The aim here is to find the strain along [001] under uniaxial stress at which Zr3HfO8 (P-4m2) has a band gap of 4.154 eV, to within 0.005 eV. The runs were done with PBE in VASP 6.6.1. Bear in mind that we can only look at 0, +1.2, +2.4 and +3.6 %, since those are the settings for which runs can be done here.

At 0 %, the starting point, the result is 4.109 eV. The first run sat at one end of the available settings and its value came out too low. That leaves only the settings on one side, so the next run uses +2.4 %, which gives 4.185 eV. From the last two runs, a linear estimate places the target at about +1.4 %. At +1.2 %, the closest available setting, the result is 4.153 eV. The search is finished: the result lies within the tolerance, reached in three runs.